Among 12 crystals of three elements, we seek one whose transverse speed of sound equals 4.5 km/s within 0.1 km/s. The transverse speed of sound is computed with PET-OMAD-S in UPET, for a single candidate per run.

We begin from values obtained in earlier calculations. The volume per atom of each candidate is shown below.

| candidate | structure | volume per atom (Å³) |
|---|---|---|
| HgAl2Se4 | spinel | 22.739 |
| MgCd3Te4 | P-43m | 34.024 |
| WMoSi4 | Cmme | 13.326 |
| Si6GeC7 | R3m | 10.565 |
| Zr2Al3Ga3 | I-4m2 | 16.722 |
| K2PtCl4 | P4/mmm | 28.503 |
| Li8TeS3 | Pm-3m | 16.756 |
| BaGe2Pb | C2/m | 27.429 |
| InAg3Au | R3m | 17.835 |
| Pd4SeS7 | R3 | 17.114 |
| HfNb3C4 | Pm-3m | 11.291 |
| Ta6GaPt | Pm-3 | 16.840 |

Previous results for crystals of three elements suggest a rule we can use here: a larger volume per atom mostly comes with a lower transverse speed of sound. We pick candidates accordingly. The first candidate is HgAl2Se4. Its transverse speed of sound comes out as 2.3 km/s. Since we are below the target, we move to a smaller volume per atom. WMoSi4, at 13.326 Å³, gives 4.5 km/s. The search is complete: this is the crystal we were after, found after two runs.